We search 11 films with (110) faces for one with an electron affinity of 3.722 eV, within 0.100 eV. Each candidate is calculated in turn with PBEsol in GPAW. We took the structures as relaxed with LDA and did not relax them again. For each candidate the band gap is already known from earlier calculations:

| candidate | crystal structure | film | band gap (eV) |
|---|---|---|---|
| GaSb(110) | zinc blende | 17.1 Å | 0.476 |
| Ta2O5(110) | Cmmm | 11.0 Å | 2.382 |
| SiS2(110) | I-42d | 17.1 Å | 2.395 |
| In5Bi2Sb3(110) | – | 11 Å, Bi at the surface | 0.470 |
| CaF2(110) | fluorite | 9.4 Å | 5.774 |
| ZrHfO4(110) | I4_1/a | 7.1 Å | 3.485 |
| InCuTe2(110) | I-42d | 4.3 Å | 0.959 |
| CdTe(110) | zinc blende | 4.5 Å | 2.000 |
| InSb(110) | – | 11 Å, Sb at the surface | 0.543 |
| SrO(110) | rock salt | 7.2 Å | 1.952 |
| ZrSnS4(110) | Imma | 7.6 Å | 0.926 |

The choice is guided by a trend seen in earlier results for films with (110) faces: a larger band gap mostly means a smaller electron affinity.

Our first choice is SrO(110), with a result of 1.250 eV. Too low, so we pick a smaller band gap. For In5Bi2Sb3(110), with 0.470 eV, we get 3.720 eV. This is the crystal we were after, which ends the search after two runs.